The volume per atom of Zn5CdTe6 (Cm) as a function of share of Zn replaced by Mg: work so far

Using PBEsol in VASP 6.6.1, we search for the share of Zn replaced by Mg that brings the volume per atom of Zn5CdTe6 (Cm) to 31.554 Å³, accepting any result within 0.200 Å³. The available settings are 0, 20, 60, 80 and 100 %, and any answer must come from this list.

A first run at 0 % yields 28.933 Å³. The first run already used the setting at the end of the range, and its value came out too low. Only settings on one side remain, so the next run used 20 %, which gave 29.840 Å³. Taking a straight line through the last two runs, we expect the target near 58 %. The run at 60 %, the nearest setting available, gives 31.670 Å³. The value is within the tolerance, and we stopped the search at this point, after three runs in total.